Here is a search problem. For CoNiCu2 (P3m1), at which biaxial strain in the (0001) plane does the mean nearest-neighbour distance come to 2.443 Å within 0.004 Å? The runs use PET-OMat-S in UPET. For this exercise, a calculation can be done at -3, -2, -1 and 0 %, but not in between or beyond these values.

At 0 %, the first calculation gives 2.476 Å.

So far the result is too high. Here it helps that stretching a crystal usually moves its atoms apart. Following that, we move to -1 %, which gives 2.465 Å.

From the last two results, a straight line suggests about -3.0 %. So we try -3 %, the nearest available setting. The result is 2.434 Å.

A linear estimate from the last two runs puts the target at roughly -2.4 %. The nearest setting we can use is -2 %, which gives 2.454 Å.

No setting meets the target. The neighbouring settings -3 % and -2 % give results on either side of 2.443 Å, yet both miss the tolerance. Of the two, -3 % comes closest with 2.434 Å. Drawing a straight line between them, we would expect the target at about -2.6 %.